**Finding the biaxial strain in the (001) plane that gives AlIr (CsCl type) a chosen maximum zone-centre phonon frequency without LO shift**

The task here is to find the biaxial strain in the (001) plane at which the maximum zone-centre phonon frequency without LO shift of AlIr (CsCl type) comes to 301.98 cm⁻¹, within 0.50 cm⁻¹. We answer it by calculation with PBEsol in Quantum ESPRESSO. Only a discrete set of settings can be examined here, namely -1.5, -1, -0.5 and 0 %.

We begin at 0 % and obtain 291.93 cm⁻¹. A value that is too low at the very edge of the range leaves only one side to search. Of the settings on that side, -0.5 % comes next. It gives 296.09 cm⁻¹. A linear estimate from the last two runs places the target near -1.21 %. We take the nearest available setting, -1 %, and obtain 298.78 cm⁻¹. Drawing a straight line through the last two results, we expect the target at about -1.59 %. The closest setting we can use is -1.5 %. It gives 301.96 cm⁻¹. The result meets the target of 301.98 cm⁻¹ within the tolerance, which ends the search after four runs.